The question here is at which thickness of a film with (100) faces the electron affinity of SrAlGaSe4 (P4/nbm) reaches 3.72 eV, within 0.04 eV. I answer it with calculations using HSE06 in the unnamed plane-wave code. Runs are possible only at the following settings: 3.8, 7.7, 11.5 and 15.3 Å.

The first run, at 7.7 Å, gives 3.32 eV.

The value is too low, but one point does not show the direction. I try 3.8 Å next, which gives 3.00 eV.

The value moved away from the target, so I try 11.5 Å in the opposite direction and get 3.57 eV.

The value changed the right way but not enough, so I go on to 15.3 Å, which gives 3.70 eV.

The result is within the tolerance, so no further runs are needed. The search took four runs in total.

The runs described so far are listed below in the order in which they were done.

```
thickness (Å)	electron affinity (eV)
7.7	3.32
3.8	3.00
11.5	3.57
15.3	3.70
```